Which of 8 crystals that contain germanium has a minimum direct gap of 0.959 eV, within 0.090 eV? The minimum direct gap is calculated with PBE+D3(BJ) in GPAW, one candidate at a time. The structures were not relaxed with the method used here but were obtained earlier with PBE. The search is guided by the mean atomic mass, which is known for all candidates:

```
candidate          mean atomic mass (u)
Ge2SiN4 (Imma)                    32.77
SiGeN2O (Cm)                      28.95
GeO2 (C222_1)                     34.88
MgGeO2 (C2/m)                     32.23
Ge3N4 (P6_3/m)                    39.13
MgGeO2 (Pm)                       32.23
GeSnO4 (P2_12_12)                 42.56
In2SiGeO7 (Cm)                    40.21
```

For crystals that contain germanium, earlier results suggest that a higher mean atomic mass usually comes with a smaller minimum direct gap, so the choice follows that trend.

First, SiGeN2O is calculated, with a minimum direct gap of 3.437 eV. Since the value exceeds the target, we turn to a crystal with a higher mean atomic mass, GeSnO4 (42.56 u). Its result is 0.843 eV. From a linear estimate, the target corresponds to a mean atomic mass of roughly 41.95 u. We therefore calculate In2SiGeO7, whose mean atomic mass of 40.21 u is nearest to this, and obtain 2.132 eV. The search ends here without a result. According to the results so far and the rule that guided the search, the mean atomic mass of the wanted crystal should lie in the interval from 40.21 u to 42.56 u. No untried candidate has a mean atomic mass in that interval. The closest value, 0.843 eV, belongs to GeSnO4.